This memo tracks a search over 10 crystals that contain zinc. Target volume per atom: 21.75 Å³, within 0.70 Å³. Runs use PET-MAD-S 1.6+D3(BJ) in UPET, one crystal at a time.

The mean atomic mass of each candidate is already known:

```
candidate,structure,mean atomic mass (u)
MgZnNF,P-6m2,30.67
Ba2ZnSb2,Ibam,116.71
Zn5Hg2Te6Se,Imm2,112.33
Zn4SnSe2S3,R3m,63.44
ZnN2O6,Pa-3,21.04
Zn2Cd3Te3S2,R3m,91.49
Zn2PI,R3m,72.16
Zn2CdHgS4,R3m,71.50
ZnCdSiS4,Imma,47.73
Zn4TeSeS2,P3m1,66.53
```

In earlier results for crystals that contain zinc, mean atomic mass and volume per atom mostly rise together. A higher mean atomic mass points to a larger volume per atom. The next candidate is picked on that basis.

Start: ZnCdSiS4, with a volume per atom of 19.10 Å³. Too low. Next is a crystal with a higher mean atomic mass: Zn4TeSeS2, at 66.53 u. It gives 22.14 Å³. That matches the target of 21.75 Å³. This is the crystal sought.